For Bi2Te3 (single layer), we need the biaxial strain in its plane at which its minimum direct gap comes to 1.182 eV within 0.007 eV. We find it with PBE runs in GPAW. Runs can only be done at 0, +0.75, +1.5 and +2.25 %.

At 0 %, the first result is 1.240 eV. Because the first run already sat at one end of the range and came out too high, the search can only move to one side. With +0.75 %, the result is 1.204 eV. Linearly, the last two runs point to about +1.21 %. Running at +1.5 %, the nearest available, yields 1.167 eV. Closest to 1.182 eV is +1.5 %, with 1.167 eV, but it still lies outside the tolerance, as does its neighbour in the pair +0.75 % and +1.5 %. The target lies between their results. Drawing a straight line between them, it would be met at about +1.20 %.